We ask at which pressure the lattice parameter c of MoP (WC type) reaches 3.1699 Å within 0.0008 Å, and answer this with r2SCAN calculations in the unnamed code. We compute this quantity only at 0, 2, 4 and 6 GPa.

A first calculation at 0 GPa gives 3.1812 Å. So far the value is too high. The known trend that pressure usually shortens the lattice parameters points toward 2 GPa, and the run there produces 3.1756 Å.

The straight line through the two most recent points crosses the target at roughly 4.0 GPa. Running at 4 GPa, as close as the settings allow, gives 3.1701 Å. This run satisfies the tolerance and completes the search.